The question is which of 9 crystals of space group Pnma has a maximum zone-centre phonon frequency without LO shift of 333.87 cm⁻¹, within 20.00 cm⁻¹. The maximum zone-centre phonon frequency without LO shift is calculated with PBEsol in the unnamed code, one candidate at a time. For each candidate the mean nearest-neighbour distance is already known from earlier calculations, and these values are collected in the following table.

| candidate | mean nearest-neighbour distance (Å) |
|---|---|
| BaBr2 | 3.237 |
| PtSi | 2.421 |
| YTa3O9 | 1.989 |
| SrF2 | 2.447 |
| BaF2 | 2.606 |
| LaScSe3 | 2.707 |
| PtWSi | 2.381 |
| Y3NbO7 | 2.082 |
| TaNiIr | 2.478 |

The choice is guided by earlier results for crystals of space group Pnma, in which the maximum zone-centre phonon frequency without LO shift mostly falls as the mean nearest-neighbour distance rises.

First to be calculated is SrF2, which comes out at 368.47 cm⁻¹. To bring the result down, a crystal with a larger mean nearest-neighbour distance is needed, and TaNiIr, with a mean nearest-neighbour distance of 2.478 Å, gives 321.95 cm⁻¹. With this the result falls inside the tolerance, which identifies the crystal that was looked for.